This experiment determines, with PBEsol in VASP 6.6.1, the share of Ga replaced by Al at which GaP (zinc blende) has a linear thermal expansion coefficient at 300 K within 0.1 ×10⁻⁶/K of 4.4 ×10⁻⁶/K. The protocol allows calculations at 0, 25, 50, 75 and 100 % and at no intermediate or further settings.

The first run is made at 0 % and gives 5.0 ×10⁻⁶/K. The first run used an end setting of the range and its result was too high, so only settings on one side remain. The next is 50 %, which gives 3.9 ×10⁻⁶/K.

Estimate (straight line through the last two runs): about 27 %. Next run at 25 %, nearest available. Result: 4.4 ×10⁻⁶/K. This meets the target of 4.4 ×10⁻⁶/K within the tolerance, and the search stops here.